Among 14 crystals that contain niobium, a crystal with a mean nearest-neighbour distance of 2.5265 Å is sought, within a tolerance of 0.0100 Å. Each candidate is calculated in turn, with PBE+D3(BJ) in VASP. For all candidates, the mean atomic mass is available in advance. The values are as follows.

```
candidate,mean atomic mass (u)
NbWSe4 (Pmmn),98.8
ZrTiTaNbS8 (P2/m),55.8
NbW3Te6Se2 (Pm),130.7
Nb3WTeSe7 (P3m1),95.2
NbSbCl8 (P2),49.8
NbS2 (CdI2 type),52.3
NbSbCl8 (Cmmm),49.8
NbWBr2N2 (Cm),77.4
Nb3WSe4S4 (Cm),75.6
NaLiNbO2 (P3m1),31.0
NbWSe3S (Cm),91.0
Nb3Se5S (Cm),78.4
LiNbNCl (P-6m2),37.3
NbW3S8 (P-6m2),75.1
```

In earlier work on crystals that contain niobium, crystals with a higher mean atomic mass have mostly shown a larger mean nearest-neighbour distance. The next candidate is chosen with this in mind.

For Nb3WSe4S4, the first candidate, the calculation gave 2.4857 Å. As the value is too low, the search moved to a higher mean atomic mass, choosing Nb3Se5S (78.4 u). The calculation gave 2.5334 Å. This identifies the crystal in question, and no further candidates were examined.